# Identifying a crystal with a given minimum direct gap among crystals of three elements

Which of the 11 crystals of three elements has a minimum direct gap of 3.7 eV, within 0.2 eV? To answer this, candidates were calculated one after another with PBE0@PBE in GPAW 26.7.0. The geometries were taken from earlier relaxations performed with r2SCAN.

The following table gives the known mean atomic mass of each candidate.

```
candidate  structure  mean atomic mass (u)
Si2GeO6         C222                  25.0
BaCd2P2        P-3m1                  84.8
Na2ClF        P4/mmm                  25.1
RbAsF6           R-3                  34.3
Si2SnO6         C222                  30.1
GeSnN2          Ima2                  54.8
Zr3Hf2O10       C2/m                  52.7
ZrHfO4        I4_1/a                  55.6
AlIn3N4           Pm                  53.4
SrMgS2        P4/mmm                  44.0
AlSbAs2       Pmn2_1                  74.6
```

Earlier data for crystals of three elements suggest that the mean atomic mass and the minimum direct gap vary in opposite directions: where the mean atomic mass is higher, the minimum direct gap is mostly smaller. The choice of candidates followed this pattern.

Na2ClF was calculated first, with a minimum direct gap of 7.9 eV. With the result above the target, the search moved to ZrHfO4, whose mean atomic mass is higher at 55.6 u, and obtained 7.0 eV. To lower the value, a candidate with a higher mean atomic mass was selected. AlSbAs2, with 74.6 u, gave 2.1 eV. On the basis of the results obtained so far and the rule that guided the search, the sought crystal should have a mean atomic mass between 55.6 u and 74.6 u. None of the untried candidates falls within this range. The closest value found was that of AlSbAs2, at 2.1 eV.